We determine the pressure at which the change in volume per atom of Ag2Ge2O3 (R-3m) reaches -5.3 % to within 0.3 %, using PBEsol calculations performed with VASP. Calculations could be carried out only at 1.5, 3, 4.5 and 6 GPa.

We begin at 6 GPa, which gives -5.8 %. A result that is too low at the outermost setting leaves only one direction open. The subsequent run therefore used 4.5 GPa, for which the value was -4.5 %. With the target of -5.3 % falling between the results for 4.5 GPa and 6 GPa, and no further setting available between them, the search ends without a result inside the tolerance. The nearest value, -5.8 %, is obtained for 6 GPa. By linear interpolation, the target would correspond to approximately 5.4 GPa.